The share of Hg replaced by Cd required for a set volume per atom in Hg5Te4S (Imm2)

The task is to determine the share of Hg replaced by Cd that brings the volume per atom of Hg5Te4S (Imm2) to 33.17 Å³, allowing a deviation of 0.01 Å³. Each run is a PET-MAD-S 1.6 calculation in UPET. Consider only 0, 20, 60, 80 and 100 %, since runs at any other setting are not possible here.

The run at 80 % returns 33.15 Å³. The result falls short of the target. With only one run the direction is unknown, so we calculate at 100 % as well and obtain 33.02 Å³. The previous change went the wrong way. Going to the other side, at 20 %, gives 33.37 Å³. A straight line through the last two runs reaches the target at about 66 %. The nearest available setting is 60 %, which gives 33.21 Å³. The search ends without a setting that meets the target 33.17 Å³. The results for the neighbouring settings 60 % and 80 % bracket it, yet both lie outside the tolerance. Setting 80 % comes closest, with 33.15 Å³. By linear interpolation, the target would be reached at about 73 %.